# Biaxial strain in the (100) plane as a means of setting the band gap of Mg2GeSnN4 (Pc)

This study seeks the biaxial strain in the (100) plane that brings the band gap of Mg2GeSnN4 (Pc) to 1.734 eV, within 0.009 eV, by means of PBE calculations with GPAW 26.7.0. Runs could be performed exclusively at -0.75, 0, +0.75 and +1.5 %, and no intermediate settings were considered.

We begin at 0 %, which gives 1.718 eV. The first value is below the target, and a single point cannot show the trend. A run at -0.75 % therefore follows, giving 1.740 eV. This falls within the tolerance, and the search is accordingly concluded.